### Search for the pressure at which AlBiO3 (R3c) reaches a target band gap

Sought: the pressure at which AlBiO3 (R3c) has a band gap of 3.88 eV, within 0.01 eV. Calculated with HSE06 in VASP 6.6.1. The crystal structures had been relaxed with PBEsol before these calculations. The settings open to calculation are 0, 2.5, 5 and 10 GPa, and no others.

Starting at 0 GPa gives 4.11 eV. Because the first run, at the end of the range, already came out too high, the search moves to the remaining side and continues with 2.5 GPa: 3.99 eV. Taking the last two runs as a straight line, the target falls at about 4.8 GPa. The closest setting available, 5 GPa, yields 3.94 eV. By a straight line through the last two runs, the target lies near 8.0 GPa. At 10 GPa, the nearest available setting, the result is 3.87 eV. Result at 10 GPa: 3.87 eV. This meets the target of 3.88 eV.